Using r2SCAN in VASP 6.6.1, the effective electron mass is calculated for one candidate after another, in order to find which of 11 crystals that contain tellurium reaches 0.526 mₑ within 0.030 mₑ.

The table below lists the minimum direct gap of each candidate, as obtained in earlier calculations.

| candidate | structure | minimum direct gap (eV) |
|---|---|---|
| MgCd2Te3 | I-4m2 | 1.70 |
| MgHg2PbTe4 | R3m | 0.47 |
| WTeO6 | Cmmm | 1.70 |
| GeTe2 | P4_12_12 | 1.18 |
| ZnCdHgTe3 | Imm2 | 0.64 |
| MgCd6Te6Se | Cm | 1.26 |
| Zn3Be2TeS4 | R3m | 1.89 |
| MgZnTeSe | P3m1 | 1.00 |
| Lu2Te3 | R-3c | 1.67 |
| Ba2WTeO8 | I-4 | 3.84 |
| K2TeCl6 | P2_1/c | 3.17 |

Earlier results for crystals that contain tellurium show that those with a larger minimum direct gap mostly have a larger effective electron mass. This guides the choice of candidates.

The first candidate is K2TeCl6, whose effective electron mass comes out as 1.077 mₑ.

As the value exceeds the target, the next candidate should have a smaller minimum direct gap. This is Lu2Te3, at 1.67 eV, which gives 0.503 mₑ.

This crystal is therefore the one sought, and the search ends.